This memo records a search for the pressure at which AlPt (P2_13) has a density of 12.87 g/cm³, within 0.02 g/cm³, using PBEsol in the unnamed code. The set of permitted settings is 0, 1.5, 3 and 6 GPa. Runs outside this set are not possible.

The search starts at 0 GPa, which gives 12.78 g/cm³. Pressure raises the density. With the value too low, this points to 3 GPa as the next setting. Result: 12.97 g/cm³. Drawing a straight line through the last two points puts the target near 1.4 GPa. The run at 1.5 GPa, the closest available setting, gives 12.88 g/cm³. Result accepted: 12.88 g/cm³ at 1.5 GPa. This meets the target after three runs.